Here we search for one setting. What biaxial strain in the (0001) plane brings the strain normal to the plane of Sc2Te2Se (P-6m2) to 0.19 %? We accept any result within 0.04 %. The runs use UPET with PET-OMAD-S. The answer must come from the settings we can actually run. Those are -2, -1, +1 and +2 %, and only those.

First try: +2 %. This gives -0.35 %. We are too low at the moment. Recall that a crystal that is stretched in a plane usually gets thinner across it. This points us to +1 %, which gives -0.18 %. Draw a straight line through the last two runs. It reaches the target at about -1.2 %. The nearest available setting is -1 %. It gives 0.19 %. The result lies within the tolerance. The search is over after three runs.